We have 13 crystals of space group Amm2 that contain phosphorus. We want one with a density of 5.2 g/cm³, give or take 0.3 g/cm³. Each candidate is calculated separately with PBEsol in GPAW. Here are the candidates with their mean atomic mass. These values are known in advance.

```json
[
  {"candidate": "ZnCd5BiAsP2", "mean atomic mass (u)": 97.3},
  {"candidate": "TaWMo2P4", "mean atomic mass (u)": 85.1},
  {"candidate": "In4AsP3", "mean atomic mass (u)": 78.4},
  {"candidate": "SnPN3", "mean atomic mass (u)": 38.3},
  {"candidate": "Al2In2AsP3", "mean atomic mass (u)": 56.4},
  {"candidate": "Al2In2As3P", "mean atomic mass (u)": 67.4},
  {"candidate": "W3Mo3B2P2", "mean atomic mass (u)": 92.3},
  {"candidate": "V2AsP", "mean atomic mass (u)": 51.9},
  {"candidate": "Ta3W3B2P2", "mean atomic mass (u)": 117.8},
  {"candidate": "ZnIn2SnP4", "mean atomic mass (u)": 67.2},
  {"candidate": "Sc3Ir2RuP3", "mean atomic mass (u)": 79.3},
  {"candidate": "ZnSn5BiAsP2", "mean atomic mass (u)": 100.5},
  {"candidate": "In4As3P", "mean atomic mass (u)": 89.4}
]
```

Earlier results for crystals of space group Amm2 that contain phosphorus show a trend. Those with a higher mean atomic mass mostly have a higher density. We use this to guide our choice. Our first choice is Al2In2AsP3. For it we obtain 4.0 g/cm³. This falls short of the target. Next we look for a higher mean atomic mass. We take Al2In2As3P, whose mean atomic mass is 67.4 u. It yields 4.5 g/cm³. A straight line through the last two results puts the target at a mean atomic mass of about 82.8 u. Of the remaining candidates, TaWMo2P4 comes nearest (85.1 u), and it gives 9.7 g/cm³. The target is lower than this. We move to a crystal with a lower mean atomic mass. That is In4AsP3, at 78.4 u. The result is 5.0 g/cm³. This is the crystal we were looking for. The search stops here.